The aim was to find the biaxial strain in the (001) plane for which the band gap of SiGeN2O (P2_1) equals 3.45 eV within 0.03 eV. All runs used PBEsol in Quantum ESPRESSO. Calculations are available only at the following settings: -2.4, -1.2, 0, +1.2 and +2.4 %.

We began at 0 %, which yields 3.79 eV. This lies above the target. A second run at +1.2 %, needed to determine the direction of change, yields 3.64 eV. A straight line through the last two runs reaches the target at about +2.7 %. The nearest available setting, +2.4 %, gives 3.44 eV. The tolerance is thus satisfied, and the search terminates after three runs.

The complete set of runs is given in the following table, ordered as they were performed.

| strain (%) | band gap (eV) |
|---|---|
| 0 | 3.79 |
| 1.2 | 3.64 |
| 2.4 | 3.44 |